# Finding a target Young's modulus within crystals with the half-Heusler structure

Among 11 crystals with the half-Heusler structure, I search for a Young's modulus of 142 GPa within 4 GPa, using PET-MAD-S 1.6 in UPET for one candidate after another.

The table gives the formation energy of each candidate, taken from earlier calculations.

```
candidate  formation energy (eV/atom)
InPtSn                         -0.569
ZrPtGe                         -1.101
BaHF                           -2.425
YPdGe                          -0.854
ScAuSn                         -0.839
CaHgBi                         -0.526
KInSn                          -0.177
LiScSn                         -0.397
ZrRuTe                         -0.764
YCdPd                          -0.565
NaBeAs                         -0.219
```

In earlier results for crystals with the half-Heusler structure, the Young's modulus mostly falls as the formation energy rises, so a higher formation energy points to a lower Young's modulus. I picked candidates on that basis.

The first candidate is ZrRuTe, with a Young's modulus of 137 GPa.

Too low, so next comes ScAuSn with a lower formation energy of -0.839 eV/atom, giving 114 GPa.

Contrary to the rule of thumb, ScAuSn took the value further from the target. The formation energy clearly does not decide everything, and I go on. Since the value is below the target, I choose YPdGe, whose formation energy is lower at -0.854 eV/atom. Its result is 83 GPa.

The result for YPdGe moved away from the target, against the rule of thumb, so the formation energy is not all that counts. I continue the search. Since the value is below the target, I choose ZrPtGe, whose formation energy is lower at -1.101 eV/atom. Its result is 141 GPa.

This crystal meets the target of 142 GPa, which ends the search.